## Li3P (P6_3/mmc): choice of biaxial strain in the (0001) plane for a target minimum optical phonon frequency

Question: which biaxial strain in the (0001) plane brings the minimum optical phonon frequency of Li3P (P6_3/mmc) to 125.77 cm⁻¹, within 0.40 cm⁻¹? Method: PBEsol in Quantum ESPRESSO. The choice of setting is limited to 0, +1, +2 and +3 %.

The first calculation is done at 0 %. It gives 128.34 cm⁻¹.

The search began at the end of the range. That first value was too high. So the remaining settings all lie on one side. Next comes +1 %, which gives 125.82 cm⁻¹.

That is within the allowed distance from 125.77 cm⁻¹. The search is complete.